Target: a density of 7.21 g/cm³, within 0.30 g/cm³, among 11 crystals of space group P6_3/mmc. Candidates are computed one by one using r2SCAN in the unnamed code.

The mean atomic mass is already known for all candidates:

| candidate | mean atomic mass (u) |
|---|---|
| AlBiO3 | 57 |
| Zr2AlC | 55 |
| HfNi3 | 89 |
| IrB2 | 71 |
| Ir2CS | 107 |
| AlAgS2 | 50 |
| Nb2Al3Ni | 54 |
| TiRe2 | 140 |
| TiNb2AlC2 | 47 |
| Ti3InN2 | 48 |
| TiMo2N3 | 47 |

Following earlier results for crystals of space group P6_3/mmc, in which a higher mean atomic mass mostly came with a higher density, the choice is made accordingly. Starting with TiNb2AlC2, the density comes out as 6.03 g/cm³. Too low. Next is AlBiO3, with the higher mean atomic mass of 57 u, giving 7.37 g/cm³. That is within tolerance. This crystal is the one looked for, and the search ends.